**Memo: pressure needed to reach a target lattice parameter c for AlB3N4 (Imm2)**

Question: at which pressure does the lattice parameter c of AlB3N4 (Imm2) reach 4.7006 Å, within 0.0010 Å? Calculations with rev-vdW-DF2 in VASP 6.6.1 are used to answer it. Runs are available only at 0, 1.5, 3 and 4.5 GPa.

Run 1 was made at 0 GPa and gave 4.7140 Å.

So far the value is too high, and pressure usually shortens the lattice parameters. On that basis 3 GPa is next. Outcome: 4.7026 Å.

The last step went the right way but not far enough, so 4.5 GPa, further on, is next. It gives 4.6975 Å.

The search ends without a match. The target of 4.7006 Å lies between the results for 3 GPa and 4.5 GPa, two neighbouring settings, but neither is within tolerance. The closest is 3 GPa, with 4.7026 Å. A straight line between the two results reaches the target at about 3.6 GPa.

Each run discussed so far appears in the following table, listed in the order it was made.

| pressure (GPa) | c (Å) |
|---|---|
| 0 | 4.7140 |
| 3 | 4.7026 |
| 4.5 | 4.6975 |